Target lattice parameter c for Cd2SeS (P3m1): search over share of Se replaced by Te

For Cd2SeS (P3m1), the share of Se replaced by Te giving a lattice parameter c of 7.095 Å within 0.010 Å is located by calculations with PET-OMat-S+D3(BJ) in UPET. Calculations are available only at the following settings: 0, 33.3, 66.7 and 100 %.

Starting at 33.3 %, the calculation returns 7.007 Å. Too low so far. The direction cannot be inferred from a single run, so the next run is at 100 %, with a result of 7.193 Å. From a straight line through the two latest runs, the target lies at about 65 %. The nearest setting available is 66.7 %. It gives 7.095 Å. The deviation from the target is within the tolerance. The search therefore ends.